For Al6Cu2Ir (P2/m), we vary the pressure until the mean nearest-neighbour distance matches 2.4458 Å within 0.0050 Å. All runs use PBEsol in VASP 6.6.1. The available settings are limited to 0, 4, 8, 12 and 16 GPa.

A first run at 0 GPa gives a value of 2.4990 Å. The current value is too high. Since pressure usually brings the atoms closer together, the next run uses 4 GPa and gives 2.4712 Å. A linear estimate from the last two runs places the target near 7.7 GPa. We run the closest available setting, 8 GPa, and obtain 2.4474 Å. The result meets the target of 2.4458 Å within the tolerance, so the search stops after three runs.